# Selection of a crystal by elastic constant C12 from crystals of space group F-43m

Target: an elastic constant C12 of 91.7 GPa, within 6.0 GPa. Candidates: 8 crystals of space group F-43m. Method: MACE-MPA-0 in MACE, one candidate per run. The table lists the volume per atom of every candidate, taken from earlier calculations.

| candidate | volume per atom (Å³) |
|---|---|
| TaCo4Mo | 12.4 |
| GaNiCuPt | 13.2 |
| SiGe6O8 | 16.0 |
| Al4FeHgSe8 | 22.6 |
| LuZnAlPd | 17.6 |
| LiCdPtSn | 17.9 |
| SiSn6O8 | 19.0 |
| SiPb6O8 | 21.0 |

The search is guided by earlier results for crystals of space group F-43m, in which a larger volume per atom mostly came with a lower elastic constant C12.

The first candidate is GaNiCuPt. Its elastic constant C12 comes out as 180.6 GPa.

Above target, so the next candidate is LiCdPtSn, with a larger volume per atom of 17.9 Å³. It gives 77.3 GPa.

A straight line through the two latest results gives a volume per atom of about 17.2 Å³. LuZnAlPd comes nearest with 17.6 Å³, and its result is 95.0 GPa.

The search ends with this crystal.